# Selecting from crystals that contain oxygen by formation energy

This section describes a search among 12 crystals that contain oxygen for a formation energy of −2.36 eV/atom, within a tolerance of 0.08 eV/atom. Each candidate was calculated in turn with LAK as implemented in VASP 6.6.1. Earlier calculations give the volume per atom of every candidate. These values are collected in the table below.

| candidate | structure | volume per atom (Å³) |
|---|---|---|
| Mg2Sb2O7 | C2/m | 13.718 |
| TaAlPb2O6 | P4/mmm | 12.458 |
| MgSn2O5 | Cmcm | 13.076 |
| La2YAlO6 | P4/mmm | 13.730 |
| Ba2BiSbO6 | C2/m | 16.069 |
| LaTaO4 | Cmmm | 15.117 |
| Sr3InO | Pm-3m | 29.212 |
| GdScO3 | P3m1 | 13.082 |
| SnPbSb2Cl2O4 | Amm2 | 19.555 |
| Ti2SnPbO6 | P4mm | 14.013 |
| Sc3GaO | Pm-3m | 16.935 |
| LiAlO2 | R-3m | 8.057 |

Among crystals that contain oxygen, a larger volume per atom mostly goes with a higher formation energy, according to earlier results. This guides which candidate to try next. A first calculation for La2YAlO6 gives −3.44 eV/atom. This is too low, so the next candidate should have a larger volume per atom. We chose Sc3GaO, with a volume per atom of 16.935 Å³, which gives −1.59 eV/atom. A straight line through the last two results puts the target at a volume per atom of about 15.601 Å³. Of the candidates left, Ba2BiSbO6 comes nearest (16.069 Å³), and it gives −2.34 eV/atom. This crystal therefore meets the requirement, and no further candidates need to be calculated.